**Al2AsP (P-4m2): finding the biaxial strain in the (001) plane that gives the wanted density**

Target: a density of 3.128 g/cm³ for Al2AsP (P-4m2), within 0.007 g/cm³. To get there, the biaxial strain in the (001) plane is changed and each run is calculated in tblite with GFN1-xTB. Calculations are limited to -2.4, -1.2, 0, +1.2 and +2.4 %.

At +2.4 % the result is 3.034 g/cm³. So far the value is too low. Known from physics: stretching a crystal usually lowers its density. Next run uses 0 % and gives 3.094 g/cm³. A straight line through the last two runs reaches the target at about -1.4 %. The nearest available setting is -1.2 %, which gives 3.129 g/cm³. Target reached, and the search ends after three runs.